Which of these 11 crystals that contain lead has a maximum zone-centre phonon frequency without LO shift of 182.0 cm⁻¹, within 10.0 cm⁻¹? I calculated the maximum zone-centre phonon frequency without LO shift with PET-OMAD-S in UPET, one candidate at a time.

This table gives the mean atomic mass of each candidate, known before the search.

```
candidate    structure  mean atomic mass (u)
CdPb4Te2Se3         Cm                 143.3
Pb5Te4S         I4/mmm                 157.8
ZnPbS2          I4/mcm                  84.2
GePb2C          Pmn2_1                 124.8
Pb8TeSeS6         R-3m                 128.5
Li2AgPb          F-43m                  82.2
BaPb2As2         P-3m1                 140.3
GePb2C             R3m                 124.8
Pb2SeS            Pmm2                 131.4
BaTi2PbO6       P4/mmm                  53.6
La2AlPtPb2        Imm2                 152.4
```

In earlier results for crystals that contain lead, the maximum zone-centre phonon frequency without LO shift is mostly lower when the mean atomic mass is higher. This trend guides the choice.

I began with Li2AgPb and got 301.9 cm⁻¹.

Too high. I moved to GePb2C (Pmn2_1), whose mean atomic mass is higher at 124.8 u, and got 469.4 cm⁻¹.

For GePb2C (Pmn2_1) the value went the wrong way despite its mean atomic mass. The rule of thumb does not hold every time, and I carried on. To bring the value down I chose Pb5Te4S, with a higher mean atomic mass (157.8 u). It gives 183.9 cm⁻¹.

This is the crystal I was looking for, so the search ends here.